Here the task is to find, among 10 films that contain selenium, a crystal whose electron affinity is 3.16 eV, with a tolerance of 0.05 eV. Each candidate is calculated separately with HSE06@PBE, running GPAW 26.7.0. Before these calculations, the structures had been relaxed with another method, namely r2SCAN. I start from the band gap of the candidates, which is known from earlier calculations:

```
candidate	crystal structure	film	band gap (eV)
MgCdSeS(11-20)	P3m1	8.3 Å	3.217
Cd2SeS(11-20)	P3m1	6.3 Å	2.687
CdPbSeS(11-20)	P3m1	4.1 Å	1.433
LuAgSe2(001)	P2_12_12_1	20.1 Å	2.235
ZnHgSeS(11-20)	P3m1	8.1 Å	2.281
MgPbSe2(11-20)	R-3m	8.1 Å	2.377
MgCd5SeS5(10-10)	P31m	18.6 Å	2.509
MgHgSe2(11-20)	R3m	10.7 Å	1.905
AlInTl2Se4(100)	I-42m	12.0 Å	1.423
Sr2SeS(110)	P4/mmm	9.3 Å	3.484
```

I rely on a pattern seen earlier for films that contain selenium: those with a larger band gap mostly show a smaller electron affinity. For Sr2SeS(110), the first candidate, I find 1.71 eV. Too low, then. I move to MgPbSe2(11-20), whose band gap is smaller at 2.377 eV, and get 3.17 eV. This is close enough to the target of 3.16 eV, so I stop here with this crystal after two runs.